This search goes through 8 crystals that contain aluminium looking for a shear modulus of 90 GPa (tolerance 4 GPa). Each candidate is calculated on its own, using PBEsol in the unnamed code. The table below gives the formation energy of each candidate, taken from earlier calculations.

```
candidate     structure  formation energy (eV/atom)
TiAl3        Cu3Au type                      -0.383
GaAlN2           P4/mmm                      -0.731
AlW7               Cmmm                       0.007
Al2PtIr          P4/mmm                      -0.936
V2AlN          P6_3/mmc                      -0.904
AlGa3Bi2As2        Cmm2                      -0.079
Al5InSbAs4P          Cm                      -0.340
AlGa3In2N6           P1                      -0.527
```

For crystals that contain aluminium, past results show formation energy and shear modulus mostly moving in opposite directions: a higher formation energy, a lower shear modulus. That steers the search.

The first run is AlGa3Bi2As2, giving 28 GPa. Too low, so we chose AlGa3In2N6, with a lower formation energy of -0.527 eV/atom. It gives 88 GPa. That settles it: this is the crystal we were looking for.